## Matching a target linear thermal expansion coefficient at 300 K among crystals of two elements

We look for a linear thermal expansion coefficient at 300 K of 6.0 ×10⁻⁶/K, within 1.0 ×10⁻⁶/K, among 14 crystals of two elements. Each candidate is calculated in turn with PBEsol in VASP 6.6.1. The Debye temperature of each candidate is known from earlier calculations:

| candidate | elastic Debye temperature (K) |
|---|---|
| Al2Ir (P4/mmm) | 401.48 |
| VRh3 (Cu3Au type) | 555.37 |
| CuPt3 (Cu3Au type) | 290.25 |
| CO2 (P4_32_12) | 1085.72 |
| CuSe2 (Pa-3) | 272.53 |
| La2O3 (P-3m1) | 338.60 |
| YTe (WC type) | 267.10 |
| CaHg2 (P6/mmm) | 164.88 |
| CuRh3 (Cu3Au type) | 428.25 |
| CuRh (P4/mmm) | 351.27 |
| OsP4 (P2_1/c) | 548.26 |
| TaAl (Cmmm) | 343.20 |
| TiMo (Cmmm) | 328.85 |
| LiMg (CsCl type) | 443.78 |

To choose among the candidates, we use what earlier results show for crystals of two elements: a higher Debye temperature mostly comes with a smaller linear thermal expansion coefficient at 300 K.

Candidate 1 is VRh3. The calculation gives 8.2 ×10⁻⁶/K. Too high, so a higher Debye temperature is wanted next. CO2, with 1085.72 K, gives 5.8 ×10⁻⁶/K. The result is within the tolerance. This is the crystal we were searching for.